### Which of the crystals of space group C2/m has the wanted band gap

We now ask which of 14 crystals of space group C2/m has a band gap of 3.43 eV, within 0.10 eV. The band gap is calculated with HSE06 in the unnamed code, one candidate at a time. The crystal structures used here had been relaxed beforehand with PBEsol.

For every candidate the mean atomic mass is known in advance, as listed below.

```
candidate   mean atomic mass (u)
Li2GaInO4                  32.80
ScIn2Cu3O6                 46.77
Cr2CoSe4                   68.40
Ga2HgSe2                   99.60
Na2CeYSe4                  73.86
Ca2Mn3O8                   28.69
Ag2CO3                     45.96
ZrHfO4                     55.62
ZrTiO4                     33.85
Sr4SnPbO8                  57.46
Li3InCo2O6                 29.12
Cs3La2LuS6                 86.99
Ca2Mg4Te5S                 70.62
In2Ag3BiO6                 71.52
```

For crystals of space group C2/m, earlier results suggest a simple trend: the mean atomic mass and the band gap tend to move in opposite directions, so a higher mean atomic mass mostly means a smaller band gap. We let this trend guide the search. For Ag2CO3, the first crystal we calculate, the band gap is 1.88 eV. Since the value is too low, the next candidate should have a lower mean atomic mass. We take Ca2Mn3O8, with 28.69 u, which gives 3.40 eV. This is close enough to the target, so we have found the crystal in question.